The aim of this search is to find the strain along [010] under uniaxial stress at which the transverse strain of TaCoRhRu (Pmmm) reaches -0.959 %, within 0.100 %. Each run is a PBEsol calculation in VASP. No run can be made at settings other than -3, -1.5, +1.5 and +3 %.

The first run, at +1.5 %, gives -0.504 %. The current result is too high. Since a crystal that is stretched in one direction usually shrinks across it, the next setting is chosen on the side that corrects this, which is +3 %. It gives -0.977 %.

The target of -0.959 % is reached at +3 %, where the result is -0.977 %. An interpolation between the runs puts the point of exactly -0.959 % at about +2.94 %.